## Determination of the biaxial strain in the (111) plane at which Cu3Pt (Cu3Au type) attains a specified maximum zone-centre phonon frequency without LO shift

At what biaxial strain in the (111) plane does the maximum zone-centre phonon frequency without LO shift of Cu3Pt (Cu3Au type) reach 230.95 cm⁻¹, within 0.50 cm⁻¹? Calculations with r2SCAN in the unnamed plane-wave code are used to answer this. Runs can be performed only at -0.75, 0, +0.75 and +1.5 %.

The search begins at 0 %, which gives 232.92 cm⁻¹. The result lies above the target. To learn which way to go, a second calculation is made at +1.5 %, giving 229.82 cm⁻¹.

A straight line through the last two runs reaches the target at about +0.95 %. The nearest available setting, +0.75 %, gives 231.15 cm⁻¹. The result meets the target within the tolerance, and the search stops here, after three runs.